# Pressure and the lattice parameter a of B8AsPN6 (Pmm2)

The aim is to find the pressure at which the lattice parameter a of B8AsPN6 (Pmm2) reaches 2.658 Å, within 0.001 Å. Calculations with PET-MAD-S 1.6+D3(BJ) in UPET 0.3.1 are used to answer this. Calculations are available only at 0, 1.5, 3 and 4.5 GPa, so the question can be answered only for these settings.

A first calculation is made at 0 GPa and gives 2.671 Å. As the result is too high and pressure usually shortens the lattice parameters, the search moves to 3 GPa. That run gives 2.658 Å. This lies within the tolerance, and the search ends.